The aim here is to find the pressure for which YScAlN3 (I4mm) has a volume per atom of 11.01 Å³, within 0.03 Å³, using CHGNet 0.3.0+D3(BJ) calculations in the chgnet package. Runs are limited to 0, 3, 6, 9 and 12 GPa, and no intermediate settings are available.

The first run, at 0 GPa, gives 11.67 Å³. So far the value is too high. It is known that pressure lowers the volume per atom. The search therefore moves to 3 GPa, which gives 11.46 Å³. Drawing a straight line through the two most recent points gives about 9.4 GPa for the target. The closest setting we can use is 9 GPa, and it yields 11.15 Å³. The last two results define a straight line that meets the target at about 11.7 GPa. At 12 GPa, the nearest setting available, the value is 11.02 Å³. The deviation from the target is now within the tolerance. In all, four runs were made.